How to search elemental crystals for a target elastic constant C12

The task is to pick, from 13 elemental crystals, a crystal whose elastic constant C12 is 35.1 GPa, give or take 5.0 GPa. Each candidate is calculated in turn with CHGNet 0.3.0, using the chgnet package. For each candidate, the mean nearest-neighbour distance is already known from earlier calculations. The table that follows lists them.

| candidate | structure | mean nearest-neighbour distance (Å) |
|---|---|---|
| Bi | bcc | 3.4732 |
| Au | bcc | 2.8692 |
| V | bcc | 2.5949 |
| Ag | fcc | 2.9409 |
| Ac | fcc | 4.0057 |
| Sn | diamond | 2.8822 |
| As | bcc | 2.9232 |
| Ti | hcp | 2.8905 |
| Sb | bcc | 3.2906 |
| Pd | fcc | 2.7953 |
| Ta | bcc | 2.8786 |
| Co | fcc | 2.4781 |
| La | fcc | 3.7646 |

When we choose among the candidates, a pattern from earlier results helps. In elemental crystals, those with a larger mean nearest-neighbour distance mostly have a lower elastic constant C12. The first candidate is Sn. Its elastic constant C12 comes out as 44.8 GPa. Since the value exceeds the target, the next candidate should have a larger mean nearest-neighbour distance. The calculation for Ag, whose mean nearest-neighbour distance is 2.9409 Å, gives 67.0 GPa. Against our expectation, Ag lands further from the target. This reminds us that the mean nearest-neighbour distance is not the whole story. We carry on with the search. Since the value exceeds the target, the next candidate should have a larger mean nearest-neighbour distance. The calculation for Sb, whose mean nearest-neighbour distance is 3.2906 Å, gives 34.7 GPa. That is within the tolerance, which means we have found the crystal we wanted.